The question for this entry: at which pressure does the density of Al2AsP (R3m) reach 3.12 g/cm³, within 0.01 g/cm³? We answer it with PET-MAD-S 1.6 calculations in UPET 0.3.1. Calculations can be done at 0, 0.5, 1, 1.5 and 2 GPa, and at no other setting.

At 0 GPa the result is 3.06 g/cm³. The current result is too low. It helps to recall that pressure raises the density. Following that, we moved to 1 GPa, with a result of 3.10 g/cm³.

From the last two runs, a straight line predicts the target at roughly 1.50 GPa. The nearest setting on offer is 1.5 GPa. It yields 3.12 g/cm³. That meets the target of 3.12 g/cm³ within the tolerance, so no further runs are needed.